Using GPAW with PBE+D3(BJ), we search for the biaxial strain in the (0001) plane at which W3MoTe2Se6 (P3m1) has an in-plane stress of −1.5 GPa, to within 0.3 GPa. Runs can be done at -1.5, -0.75, +0.75 and +1.5 %, but not at any setting in between or beyond.

The first run, at −1.5 %, gives −3.4 GPa. The value we have is too low, and we know that more stretching needs more tensile stress. That points us to +0.75 %. This run gives 1.6 GPa. Drawing a straight line through the last two points puts the target near −0.65 %, so we run at −0.75 %, the closest setting available, and get −1.6 GPa. This lies within the tolerance, and we stop here after three runs.